To find the biaxial strain in the (0001) plane that gives ScAlN2 (R-3m) a c-axis lattice thermal conductivity at 300 K of 27.7 W/(m K) within 0.5 W/(m K), I ran a series of PBEsol calculations with Quantum ESPRESSO. Only a fixed set of settings could be run, namely -1.6, -0.8, 0, +0.8 and +1.6 %.

I began at +0.8 %, which gave 22.5 W/(m K).

The value was too low. Since one run alone does not indicate the direction, a second run followed at -0.8 %, giving 27.8 W/(m K).

Since this value lies within the tolerance, no further runs were needed, and the search took two runs in total.

Between the runs, the value of 27.7 W/(m K) would be met exactly at roughly -0.770 %.